The effective hole mass of crystals of four elements and the search for a match

The task is to find which of 11 crystals of four elements has an effective hole mass of 0.591 mₑ, give or take 0.040 mₑ. Each candidate is calculated in turn with r2SCAN, using VASP 6.6.1. The atomic positions and cell shapes come from an earlier relaxation with PBEsol, a different method from the one used for the values themselves. Here is the band gap for each candidate, as found in earlier calculations.

```
candidate,structure,band gap (eV)
Y2Al3BN6,Cm,2.5
CdSnTeS,P3m1,0.7
YAlGa2N4,P3m1,2.4
KLuSn2O6,P4/mmm,2.2
YSc2Al2N5,R-3m,0.8
Ba2WPbO6,I4/m,2.2
Mg3SiGe2N6,P31c,1.0
LaYTa2O8,P2,4.4
Hf2NiPtSn2,R3m,0.7
La2ZrZnO6,R-3,4.3
Na2ScInF6,Fm-3m,2.7
```

Among crystals of four elements, a larger band gap has mostly gone together with a larger effective hole mass in earlier results, and the search makes use of this. For CdSnTeS, tried first, the effective hole mass is 0.384 mₑ. The result is below the target. Turning to a crystal with a larger band gap, we pick Mg3SiGe2N6 (1.0 eV) and get 1.041 mₑ. Joining the last two results with a straight line points to a band gap near 0.8 eV. The closest remaining candidate is YSc2Al2N5, at 0.8 eV, which yields 0.454 mₑ. That is where the search ends without a match. Judging by the results so far and the rule that guided the search, the crystal we are after should have a band gap between 0.8 eV and 1.0 eV, yet none of the candidates not yet tried falls in that range. The closest result, 0.454 mₑ, came from YSc2Al2N5.